The task is to find the number of layers at which GeSe (R3m) has an energy above the bulk of 0.92 J/m², within 0.03 J/m². The runs use rev-vdW-DF2 in Quantum ESPRESSO. Only the following settings are available: 1, 2, 3 and 5 layers.

At 5 layers, the first run gives 1.02 J/m².

At the outermost setting the value was already too high. The remaining settings therefore all lie on one side, and 3 layers comes next, giving 0.91 J/m². That result is close enough to the target of 0.92 J/m², and the search stops after two runs.